Which of the crystals that contain arsenic reaches the wanted minimum direct gap

The aim here is to find which of 9 crystals that contain arsenic has a minimum direct gap of 2.435 eV within 0.100 eV, calculating the minimum direct gap with B3LYP in PySCF for one candidate at a time. Before these calculations, all structures were relaxed with PBE.

Known values of the mean atomic mass for all candidates are collected in the following table.

\begin{tabular}{lrr}
\hline
candidate & structure & mean atomic mass (u) \\
\hline
Al3AsP2 & P3m1 & 36.30 \\
Ca3SbAs & Pmm2 & 63.38 \\
AlGa2AsP2 & P3m1 & 50.55 \\
In3AsP2 & P3m1 & 80.22 \\
In2AsP & P3m1 & 83.88 \\
Al2AsP & P3m1 & 39.96 \\
HgSiAsN & P3m1 & 79.40 \\
GaInSbAs & P3m1 & 95.31 \\
Ga2AsP & P3m1 & 61.34 \\
\hline
\end{tabular}

For crystals that contain arsenic, previous results indicate that the minimum direct gap is mostly smaller when the mean atomic mass is higher, and the search made use of this.

1. Starting with In3AsP2, the calculation yields 0.933 eV.
2. Since the result lies below the target, the next candidate has a lower mean atomic mass. It is AlGa2AsP2, at 50.55 u, and it gives 2.424 eV.

This crystal meets the target within the tolerance and ends the search.